Finding the strain along a shortest lattice vector under uniaxial stress that gives ReMoSe4 (single layer) a set density of states near the Fermi level

FLEUR MaX-R8.1 calculations with WC guide the search. The target is a density of states near the Fermi level of 0.48 states/eV per atom for ReMoSe4 (single layer), within 0.01 states/eV per atom. We vary the strain along a shortest lattice vector under uniaxial stress. We take the structures as relaxed with PBE. The runs exist for 0, +0.75, +1.5 and +2.25 %, and for no other settings.

We begin with +1.5 %. This gives 0.53 states/eV per atom. This is above the target. We do not yet know the direction, so a second run at 0 % follows. It yields 0.47 states/eV per atom. This is close enough. We end the search here.